# Picking a crystal by its density from crystals that contain lithium

The task: among 13 crystals that contain lithium, find one with a density of 2.79 g/cm³, within 0.10 g/cm³. Each candidate takes a PET-MAD-S 1.6+D3(BJ) calculation in UPET 0.3.1, run one after another.

Here are the candidates with their known mean atomic mass:

| candidate | structure | mean atomic mass (u) |
|---|---|---|
| LiAgH2 | Pmn2_1 | 29.2 |
| Li2BrCl | R-3m | 32.3 |
| LiLaBr4 | R-3m | 77.6 |
| Na3Li3I2Cl4 | P2/m | 40.4 |
| LiH | rock salt | 4.0 |
| LiBiNF | R3m | 62.2 |
| LiF | rock salt | 13.0 |
| Na2LiF3 | Immm | 18.3 |
| Li3BiSe3 | R3c | 66.7 |
| Li2O | antifluorite | 10.0 |
| LiAgF4 | P2_1/c | 31.8 |
| LiSbS2 | P-3m1 | 48.2 |
| LiZnPS4 | I-4 | 33.1 |

We can use a trend from earlier results: in crystals that contain lithium, a higher mean atomic mass usually comes with a higher density. Starting with LiAgF4, we get a density of 4.17 g/cm³. To come down, we choose LiF, whose mean atomic mass is lower, at 13.0 u. Its result is 2.75 g/cm³. This is the crystal we were looking for.